# Finding the biaxial strain in the (110) plane that gives IrRuO4 (P-42_1m) a chosen volume per atom

At which biaxial strain in the (110) plane does the volume per atom of IrRuO4 (P-42_1m) come to 10.64 Å³, within 0.04 Å³? We determine this with MACE-MPA-0 in MACE 0.3.16. The available settings are -3, -1.5, 0, +1.5 and +3 %, and no others.

The search begins at 0 %, where the result is 11.03 Å³.

So far the result is too high, and stretching a crystal usually gives it more volume. The search therefore continues with -3 % and obtains 10.62 Å³.

The result meets the target within the tolerance, and the search stops after two runs.